Among 13 crystals of three elements, we seek one with a volume per atom of 12.2 Å³ ± 0.5 Å³, computing candidates in turn with MACE-MPA-0 using MACE 0.3.16.

Already known for all candidates is the mean atomic mass, shown below.

| candidate | mean atomic mass (u) |
|---|---|
| CaTi4S8 (R-3m) | 37.5 |
| NbW2Mo2 (Fmm2) | 130.5 |
| TaIrO4 (Pmn2_1) | 72.9 |
| In2PN (P-4m2) | 68.7 |
| NbAl2Ir (I-4m2) | 84.8 |
| VCo3N (P4/mmm) | 48.3 |
| ScGa4Mo2 (I4/mmm) | 73.7 |
| Zn2AlNi3 (P4/mmm) | 55.6 |
| Al5CuO8 (Pmna) | 23.3 |
| In2TeS (Fmmm) | 97.3 |
| LuPO4 (P2_1/c) | 45.0 |
| CoNiB2 (P4/mmm) | 34.8 |
| ZrTa3C4 (Pm-3m) | 85.3 |

For crystals of three elements, earlier results link a higher mean atomic mass mostly to a larger volume per atom. This guides the selection.

The calculation begins with NbW2Mo2 and yields 16.3 Å³. This is too high, so a crystal with a lower mean atomic mass follows: In2TeS (97.3 u), giving 31.2 Å³. Against the rule of thumb, the value for In2TeS moved away from the target. The mean atomic mass is therefore only a partial guide, and the search proceeds. To lower the result, the next candidate has a lower mean atomic mass: Al5CuO8 at 23.3 u, yielding 9.5 Å³. A straight line through the last two results puts the target at a mean atomic mass of about 32.5 u. Of the remaining candidates, CoNiB2 (34.8 u) comes nearest and gives 7.7 Å³. Contrary to the rule of thumb, CoNiB2 moved the result away from the target. The mean atomic mass alone does not decide, and the search goes on. To raise the result, the next candidate has a higher mean atomic mass: Zn2AlNi3 at 55.6 u, yielding 12.1 Å³. This crystal fulfils the requirement, and the search is complete after five runs.